At which pressure does CaF2 (fluorite) have a shear modulus of 46 GPa? Tolerance 1 GPa. Runs use PBEsol in Quantum ESPRESSO. Settings are limited to 0, 4, 8 and 16 GPa. Other values cannot be run.

Run 1, at 0 GPa, gives 42 GPa.

Too low at the first run, which sat at the edge of the settings. So we can only go one way. The next run uses 4 GPa. Result: 46 GPa.

Close enough to 46 GPa. Search done after two runs.